# Search over biaxial strain in the (001) plane for a chosen minimum direct gap of MgAl2O4 (spinel)

For MgAl2O4 (spinel), the biaxial strain in the (001) plane giving a minimum direct gap of 5.269 eV, to within 0.006 eV, was sought through a series of calculations with PBEsol in VASP 6.6.1. The runs were restricted to the following settings: -1.5, -1, -0.5 and 0 %.

Starting at 0 %, the calculation returned 5.230 eV. The value from the first run was too low, and that run had already used a setting at the limit of the range. This left settings on one side only. The run with -1 % gave 5.306 eV.

A linear estimate from the last two runs gave about -0.51 %, and the calculation was therefore made at -0.5 %, the nearest setting, yielding 5.267 eV. This was within the tolerance, and the search ended.